### Which biaxial strain in the (0001) plane gives WMoTe2Se2 (P3m1) the mean nearest-neighbour distance we want?

Using PET-MAD-S 1.6+D3(BJ) in UPET, I look for the biaxial strain in the (0001) plane at which the mean nearest-neighbour distance of WMoTe2Se2 (P3m1) equals 2.6042 Å, within 0.0008 Å. I can only run the calculations at 0, +0.75, +1.5 and +2.25 %, so the answer must be picked from these settings.

I begin with +1.5 %, which yields 2.6103 Å. The value so far is too high. Since stretching a crystal usually moves its atoms apart, I know which side to search on, and I try 0 % next. It gives 2.5991 Å. By a straight line through the two most recent points, the target lies at about +0.68 %. At +0.75 %, the closest setting I can use, I get 2.6046 Å. This is within the tolerance of the target, so I stop here after three runs.